# Crystals that contain silicon and their Young's moduli: finding the one we needed

The search ran over 12 crystals that contain silicon, looking for a Young's modulus of 251 GPa within 8 GPa. Candidates were calculated one after another with PET-OMat-S in UPET 0.3.1.

From earlier calculations we already had the volume per atom of each candidate, listed below.

```
candidate    structure  volume per atom (Å³)
NbWSi2            Immm                 15.29
Pd3Pt3SiGe2         Pm                 15.44
W5Si9Sn           Fmm2                 14.32
TiNbCoSi2        I-4m2                 14.55
SiGe3Sn3C          R3m                 23.90
ZnSiSb2            R3m                 28.70
NiIrSi2           Pmm2                 12.79
SiGe6C3             Cm                 15.71
Si2Ge3Sn          Imm2                 24.49
BeFeNiSi         F-43m                  9.81
Si3Ge10Sn3        Imm2                 25.41
HfNbSiGe          Pmmm                 17.49
```

The choice was guided by earlier results for crystals that contain silicon, where those with a larger volume per atom mostly had a lower Young's modulus.

We picked TiNbCoSi2 to start with, and it came out at 181 GPa. Since the result was below the target, we moved to a smaller volume per atom and took BeFeNiSi (9.81 Å³), which gave 274 GPa. From the last two results, a straight line gave about 10.98 Å³ as the volume per atom to aim for. Among the remaining crystals NiIrSi2 was closest, at 12.79 Å³, and it gave 224 GPa. So this is where the search ended. From the results so far and the rule we followed, the crystal we wanted should have had a volume per atom between 9.81 Å³ and 12.79 Å³, but none of the untried candidates fell in that range. The closest we got was BeFeNiSi, at 274 GPa, and that was after three runs.